**Finding the biaxial strain in the (0001) plane that gives ZnS (wurtzite) a desired volume per atom**

The question here is at which biaxial strain in the (0001) plane the volume per atom of ZnS (wurtzite) reaches 19.762 Å³, within 0.060 Å³. Calculations with PBE+D3 in Quantum ESPRESSO 7.5 are used to answer it. Calculations are available only at the following settings: -2.4, -1.2, 0, +1.2 and +2.4 %.

A first calculation at -2.4 % yields 18.811 Å³. The value so far is too low. Since stretching a crystal usually gives it more volume, the next setting to try is -1.2 %, which gives 19.131 Å³. A linear estimate from the last two points puts the target near +1.2 %, so we run at +1.2 %, the closest setting, and obtain 19.768 Å³. This is close enough to 19.762 Å³ to end the search, which took three runs in total.